In this example, runs with PBE+D3(BJ) in VASP 6.6.1 are made at different settings of pressure until the lattice parameter c of ZnPbTe2 (P-6m2) lies within 0.05 Å of 17.00 Å. The admissible settings are 0, 0.5, 1, 1.5 and 2 GPa, and no values between them are computed.

Starting at 0 GPa, the calculation gives 17.89 Å.

The value so far is too high. Since pressure usually shortens the lattice parameters, the next setting is 1 GPa, which gives 17.38 Å.

Since the last step did not go far enough, the search proceeds to 2 GPa, where the result is 16.98 Å.

This is within the tolerance, so the search ends.